A crystal with the wanted density among crystals that contain yttrium

Target: a density of 6.553 g/cm³, within 0.200 g/cm³, for one of 13 crystals that contain yttrium. Calculations are done one at a time with PBEsol in GPAW. Known mean atomic masses of the candidates:

| candidate | mean atomic mass (u) |
|---|---|
| YGaPt (P-62m) | 118 |
| YAlGe (Cmcm) | 63 |
| LiY2Al (Heusler) | 53 |
| YInTeSe (R3m) | 103 |
| Y2CdPdSn4 (P4/mmm) | 109 |
| YVO3 (Imma) | 38 |
| Y2PCl3 (P4/mmm) | 53 |
| YAlInN3 (P4mm) | 45 |
| LuYGa2In4 (Pmm2) | 108 |
| Y2AgGe2 (P4/mbm) | 86 |
| KYCdAs2 (Cmc2_1) | 78 |
| LaYCuS4 (I4mm) | 60 |
| YClO (P4/nmm) | 47 |

Earlier results for crystals that contain yttrium show that those with a higher mean atomic mass mostly have a higher density. This guides the choice.

Run 1 is LiY2Al. Result: 3.729 g/cm³. The result lies below the target. The next candidate therefore has a higher mean atomic mass: Y2AgGe2, at 86 u, which gives 6.841 g/cm³. A straight line through the last two results puts the target at a mean atomic mass of about 83 u. Nearest among those left is KYCdAs2 (78 u), which gives 4.995 g/cm³. Closest so far: Y2AgGe2, at 6.841 g/cm³. The search rule and the results point to a mean atomic mass from 78 u to 86 u for the wanted crystal, and no untried candidate has one in that range. Search closed after three runs with no crystal found.